Which of these 11 crystals that contain chlorine reaches a minimum direct gap of 1.877 eV, to within 0.100 eV? Candidates were calculated one by one, WC in Quantum ESPRESSO 7.5. Structures were not relaxed at this level but taken from a PBE relaxation.

Known beforehand for each candidate is its mean atomic mass:

```
candidate	structure	mean atomic mass (u)
CsLiBrCl	R3m	64
LaCuSbCl	R3m	90
CsRbTiCl6	F-43m	53
Cs2Au2Br5Cl	Fmm2	109
Cs2GaTlCl3F3	R3m	70
CsRbSnCl6	F-43m	61
CsRbHfCl6	F-43m	68
Cs2GePbCl6	P4/mmm	76
CsRbZrCl6	F-43m	58
Li6S2ICl	P4/mmm	27
Al2Cu2SbPCl2	C2	51
```

For crystals that contain chlorine, previous results show a trend: higher mean atomic mass, mostly smaller minimum direct gap. The choice of candidates follows it. The first run, for Cs2GePbCl6, gives 1.318 eV. Too low. Moving to a lower mean atomic mass, I ran CsRbHfCl6 (mean atomic mass 68 u) and got 4.219 eV. A straight line through the last two results puts the target at a mean atomic mass of about 74 u. The closest remaining candidate is Cs2GaTlCl3F3 (70 u), which gives 1.711 eV. Nothing found. Going by the data collected and the rule the search follows, the window for mean atomic mass is 68 u to 70 u, and no remaining candidate sits inside it. The nearest value came from Cs2GaTlCl3F3: 1.711 eV.